The question here is at which strain along [11-20] under uniaxial stress the band gap of NbCuO3 (R-3c) comes within 0.006 eV of 0.276 eV. I answered it with PBE calculations in CP2K. Calculations are possible at -3, -2, -1 and 0 % only, and at no other setting.

I started at 0 %, which gives 0.310 eV. The first run was at an extreme setting and gave a value that was too high. Only settings on one side of it remain, so I continued with -2 %, which gives 0.226 eV. A straight line through the last two runs reaches the target at about -0.8 %. The nearest setting available is -1 %, which gives 0.275 eV. I accepted this value, since it lies within the tolerance, and made no further runs.